**Screening crystals that contain sulfur by band gap**

Here we search among 11 crystals that contain sulfur for one with a band gap of 2.9 eV, within 0.1 eV. Each candidate is calculated in turn with PBEsol in the unnamed code.

Earlier calculations provide the formation energy of every candidate. We collect them in the following table.

\begin{tabular}{lrr}
\hline
candidate & structure & formation energy (eV/atom) \\
\hline
Cd6SeS5 & P31m & -0.6309 \\
Ba2ZnCoS4 & P4/mmm & -1.1654 \\
Mg3ZnS4 & P-43m & -1.2618 \\
CuAg3Ge4P4S4 & R3m & -0.1328 \\
Pb4Se3S & P-6m2 & -0.4150 \\
PtS & P4\_2/mmc & -0.4729 \\
Al2In2S5O & C2 & -0.9908 \\
Na2LiCuS2 & P-6m2 & -0.9177 \\
Na2LiTaSe3S & Cm & -0.9731 \\
Zn2CdSn3Se3S3 & P31m & -0.3961 \\
Cd4Te2SeS & P2/m & -0.3564 \\
\hline
\end{tabular}

For crystals that contain sulfur, earlier results suggest that the band gap is mostly smaller where the formation energy is higher. We let this guide the search. For the first candidate, Cd4Te2SeS, the calculation gives 0.0 eV. The value is too low. Mg3ZnS4 has a lower formation energy, namely -1.2618 eV/atom, so it comes next, giving 2.9 eV. At 2.9 eV, the value for Mg3ZnS4 meets the target of 2.9 eV, and we stop after two runs.